# Locating a prescribed shear modulus within a set of crystals of two elements

We seek a crystal with a shear modulus of 53 GPa, within 3 GPa, among 15 crystals of two elements. Each candidate is calculated in turn with PET-MAD-S 1.6, using UPET.

For each candidate, earlier calculations provide the volume per atom. They are summarised below.

\begin{tabular}{lrr}
\hline
candidate & structure & volume per atom (Å³) \\
\hline
Si5Sn & P3m1 & 22.361 \\
NaBr & NiAs type & 27.058 \\
Ge7Pb3 & Cm & 28.053 \\
SiGe & R-3m & 21.392 \\
MgS & rock salt & 17.649 \\
OsO3 & ReO3 type & 12.990 \\
TiAl5 & P-3m1 & 16.177 \\
Li3Ag & Fm-3m & 16.521 \\
Ge7Sn & P3m1 & 24.571 \\
NbMo3 & Immm & 16.262 \\
SiGe & NiAs type & 17.741 \\
LaTe & CsCl type & 30.754 \\
AuGe2 & fluorite & 20.475 \\
InSb & rock salt & 28.053 \\
Sc4C3 & R-3m & 16.120 \\
\hline
\end{tabular}

In crystals of two elements, the shear modulus and the volume per atom have mostly varied in opposite directions in earlier results. The search relies on this tendency when choosing candidates. Ge7Sn is calculated first. The result is 33 GPa. This result is too low. A crystal with a smaller volume per atom is taken next. This is AuGe2, with a volume per atom of 20.475 Å³, and it gives 16 GPa. For AuGe2, the value moved the wrong way. The volume per atom alone does not determine the result. Further candidates are examined. Since the result is too low, a candidate with a smaller volume per atom is chosen. OsO3 has a volume per atom of 12.990 Å³ and gives 129 GPa. A linear estimate based on the two most recent results suggests a volume per atom of about 18.024 Å³. The nearest remaining crystal is SiGe (NiAs type), whose volume per atom is 17.741 Å³. It gives 33 GPa. Drawing a straight line through the two latest results gives a volume per atom of roughly 16.751 Å³. Among those left, Li3Ag lies nearest, at 16.521 Å³. It yields 8 GPa. The result for Li3Ag moved away from the target, against the rule of thumb. The volume per atom is therefore not all that counts. The search goes on. Since the result is too low, a candidate with a smaller volume per atom is chosen. Sc4C3 has a volume per atom of 16.120 Å³ and gives 56 GPa. This is the crystal that was looked for. No further candidate needs to be examined.